Adjustment of share of In replaced by Al toward a set density for ScInN2 (Pmm2)

The aim was to find the share of In replaced by Al at which the density of ScInN2 (Pmm2) reached 4.909 g/cm³, within 0.100 g/cm³. Calculations with SevenNet-l3i5 in SevenNet 0.13.0 were used. Runs were possible only at 0, 33.3, 66.7 and 100 %.

The first run, at 100 %, gave 4.114 g/cm³. Since the opening run sat at the edge of the available settings and came out too low, only one direction was left to search. 66.7 % followed and returned 4.927 g/cm³. The tolerance was met at this point, and the search for 4.909 g/cm³ was complete.